Locating a crystal with a chosen density among crystals of two elements

Which of 12 crystals of two elements has a density of 7.95 g/cm³, within 0.40 g/cm³? We answer this by calculating one candidate at a time with HSE06 in the unnamed code.

Each candidate is listed below with its mean atomic mass, which is known in advance.

\begin{tabular}{lr}
\hline
candidate & mean atomic mass (u) \\
\hline
CrN (rock salt) & 33.0 \\
InN (zinc blende) & 64.4 \\
PdSn2 (fluorite) & 114.6 \\
SnPb (I-4m2) & 163.0 \\
Al2Ge3 (Fmmm) & 54.4 \\
VW3 (Fm-3m) & 150.6 \\
HfN (rock salt) & 96.2 \\
TiSi (Pnma) & 38.0 \\
CoGe2 (fluorite) & 68.1 \\
Li2O (antifluorite) & 10.0 \\
HfMo2 (cubic Laves) & 123.5 \\
ZrO2 (P4\_2/nmc) & 41.1 \\
\hline
\end{tabular}

For crystals of two elements, earlier results indicate that the density is mostly higher when the mean atomic mass is higher. The next candidate is chosen with this in mind. The first candidate is ZrO2. Its density comes out as 6.11 g/cm³. The result is below the target. We therefore choose a candidate with a higher mean atomic mass, namely InN (64.4 u), and obtain 6.92 g/cm³. A straight line through the last two results puts the target at a mean atomic mass of about 94.0 u. Of the remaining candidates, HfN (96.2 u) comes nearest. It gives 13.83 g/cm³. Linear estimate from the last two points: a mean atomic mass of about 69.1 u. The closest remaining candidate is CoGe2, at 68.1 u, and it yields 7.83 g/cm³. This crystal is therefore the one we were looking for, and the search ends after four runs.